Among 12 crystals of space group C2/c, one with a formation energy of −2.48 eV/atom to within 0.10 eV/atom is sought. Each candidate in turn is calculated with LDA in Quantum ESPRESSO.

The candidates and their known mean atomic masses are as follows.

<table>
<tr><th>candidate</th><th>mean atomic mass (u)</th></tr>
<tr><td>PdAs2</td><td>85.4</td></tr>
<tr><td>IrRu2</td><td>131.5</td></tr>
<tr><td>RhRu2</td><td>101.7</td></tr>
<tr><td>Li2CuO2</td><td>21.9</td></tr>
<tr><td>BaS2</td><td>67.2</td></tr>
<tr><td>Hf3SnO8</td><td>65.2</td></tr>
<tr><td>CoRu2</td><td>87.0</td></tr>
<tr><td>BaSe2</td><td>98.4</td></tr>
<tr><td>NiAs2</td><td>69.5</td></tr>
<tr><td>Li2TaNbO6</td><td>38.4</td></tr>
<tr><td>Mo2F5</td><td>41.0</td></tr>
<tr><td>Cr2F5</td><td>28.4</td></tr>
</table>

Since earlier results for crystals of space group C2/c mostly pair a higher mean atomic mass with a higher formation energy, the candidates are chosen accordingly.

For Mo2F5, the first candidate, the calculated formation energy is −1.91 eV/atom.

The result is too high. The next candidate therefore has a lower mean atomic mass: Cr2F5, at 28.4 u, which gives −2.50 eV/atom.

It is thus the crystal that was looked for.